Target: a lattice parameter a of 5.039 Å, within 0.080 Å, among 13 crystals of space group P-42m. Calculations are SevenNet-l3i5 in SevenNet, one candidate per run. Known beforehand for all candidates: the mean atomic mass, as follows.

\begin{tabular}{lr}
\hline
candidate & mean atomic mass (u) \\
\hline
Al2GaInN4 & 37 \\
ZrHf2TiO8 & 52 \\
ZrHf2TiS8 & 63 \\
ZrHf2TiSe8 & 94 \\
Li2AuAsSe4 & 75 \\
InAuO & 109 \\
ScAl2GaN4 & 28 \\
YAlGa2N4 & 39 \\
HfGe3O8 & 44 \\
Al2GaAsN4 & 32 \\
ZrHf3Se8 & 105 \\
TaCuAg2Te4 & 121 \\
Li2AuAsTe4 & 100 \\
\hline
\end{tabular}

Among crystals of space group P-42m, a higher mean atomic mass has mostly gone with a larger lattice parameter a in earlier results, so I let that guide the choice.

I started with ZrHf3Se8 and got 6.558 Å. That is too high, so next is a crystal with a lower mean atomic mass: HfGe3O8, at 44 u. It gives 4.738 Å. By a straight line through the last two points, the target lies at a mean atomic mass of about 54 u. Of the candidates left, ZrHf2TiO8 is closest with 52 u. It gives 5.082 Å. This is within tolerance, so the search ends here after three runs.